Finding the strain along [1-100] under uniaxial stress at which HgO (P3_221) reaches a set density

For HgO (P3_221), find the strain along [1-100] under uniaxial stress at which the density comes to 10.60 g/cm³ within 0.01 g/cm³. Each run is a calculation with MACE-MPA-0+D3(BJ) in MACE. Results can be obtained for -0.75, 0, +0.75 and +1.5 %, and for no other settings.

A first calculation at 0 % yields 10.68 g/cm³. Known from physics: stretching a crystal usually lowers its density. With the current value too high, the search moves to +0.75 % and obtains 10.64 g/cm³. Next comes +1.5 %, the available setting nearest to +1.50 %, where a straight line through the last two runs reaches the target. It gives 10.60 g/cm³. Here the result meets the target of 10.60 g/cm³ within the tolerance, and the search is finished.